I searched 10 crystals that contain magnesium for a bulk modulus of 143.3 GPa, allowing 4.0 GPa. The calculations were made with PBEsol in the unnamed code, one candidate after another.

From earlier calculations, the formation energy of every candidate is already known. The values are as follows.

| candidate | structure | formation energy (eV/atom) |
|---|---|---|
| NaMgF3 | cubic perovskite | -3.190 |
| MgZnAl2Ga2O8 | Imm2 | -2.448 |
| Mg2HfGeSe6 | R3 | -0.852 |
| MgZnHgTe3 | P3m1 | -0.433 |
| MgHfSe3 | R-3 | -1.235 |
| Mg2GaIn3O8 | R-3m | -1.980 |
| Mg4Si3SnN8 | P3m1 | -0.774 |
| MgZnCd2Te4 | I-4 | -0.491 |
| CaMg5N4 | C2 | -0.766 |
| Mg2ZnHgS4 | I-42m | -0.963 |

Earlier results for crystals that contain magnesium show that those with a higher formation energy mostly have a lower bulk modulus. I used this to guide the choice of candidates.

I began with CaMg5N4, whose bulk modulus came out as 105.9 GPa. This value is too low. A lower formation energy was called for, so I chose MgHfSe3, at -1.235 eV/atom, which gave 63.8 GPa. With MgHfSe3 the result moved the wrong way, contrary to expectation from the formation energy. Other factors evidently play a part, and I carried on with the search. As the value was too low, I moved to MgZnAl2Ga2O8, whose formation energy of -2.448 eV/atom is lower. It gave 187.7 GPa. The last two results, taken on a straight line, point to a formation energy of about -2.013 eV/atom. With -1.980 eV/atom, Mg2GaIn3O8 comes nearest of the remaining candidates, and its result was 146.5 GPa. This is the crystal I was looking for, so the search ends here.